The volume per atom of TaWSe2S2 (P-6m2) is to be brought to 20.364 Å³, within 0.080 Å³, by a suitable choice of biaxial strain in the (0001) plane. The calculations use r2SCAN+D3(BJ) in GPAW. Calculations can be run only at the settings -1.5, 0, +1.5 and +3 %, so the answer has to be taken from among these values.

At −1.5 %, the first run yields 19.411 Å³. It is known that stretching a crystal usually gives it more volume. As the value obtained so far is too low, the search moves to +1.5 %, and the result there is 20.403 Å³. With 20.403 Å³ at +1.5 %, the target is reached. In total, two runs were made.